We sought the pressure at which the mean nearest-neighbour distance of Mo3O (P-31c) reaches 2.1437 Å, within 0.0006 Å, using PBEsol calculations in VASP 6.6.1. Within this study, runs can be made at 0, 1.5, 3 and 4.5 GPa and at no other setting.

At 0 GPa, the initial calculation yields 2.1554 Å. At this stage the result was too high. It is known that pressure usually brings the atoms closer together, so 1.5 GPa was chosen next, giving 2.1515 Å. From a straight line through the two most recent points, the target lies at roughly 4.5 GPa. At 4.5 GPa, the closest setting available, we obtain 2.1438 Å. This lies within the tolerance, and the search for 2.1437 Å ended after three runs.